**An effective hole mass target and a screen of crystals that contain sulfur**

Which of these 15 crystals that contain sulfur has an effective hole mass of 0.773 mₑ, give or take 0.020 mₑ? One candidate at a time, PBEsol calculations in ABINIT answer that. Here is the minimum direct gap for each candidate, taken from earlier calculations:

```
candidate        structure  minimum direct gap (eV)
Cd4SeS3                 Pm                      0.8
Zn2CdSe2S            I-4m2                      1.0
GeSO3               P2_1/m                      3.2
ZrS2                Pca2_1                      1.1
In4SeS3                 Pm                      1.3
ZnS                    R3m                      2.1
SiPbS4                 I-4                      1.0
MgZn2S3               P3m1                      2.3
ZnCd3SeS3             P3m1                      0.7
Li2S          antifluorite                      4.2
InPS4                  I-4                      2.4
MgCd5Se4S2            P3m1                      0.8
CdZnS2                 R3m                      1.3
Zn2Pb2TeSe2S          P3m1                      1.2
Ga2S3                 R-3c                      0.8
```

The choice is guided by a trend seen in earlier results for crystals that contain sulfur: a larger minimum direct gap mostly goes with a larger effective hole mass.

1. First up is ZnCd3SeS3, which gives 0.312 mₑ.
2. That is too low, so a crystal with a larger minimum direct gap comes next: MgZn2S3, whose minimum direct gap is 2.3 eV. It gives 0.438 mₑ.
3. Too low. Moving to a larger minimum direct gap, the next candidate is GeSO3 at 3.2 eV, giving 1.629 mₑ.
4. From a linear estimate, the target should be near a minimum direct gap of 2.6 eV. Among the remaining crystals, InPS4 (2.4 eV) is closest and gives 0.783 mₑ.

Close enough: this is the crystal that was wanted.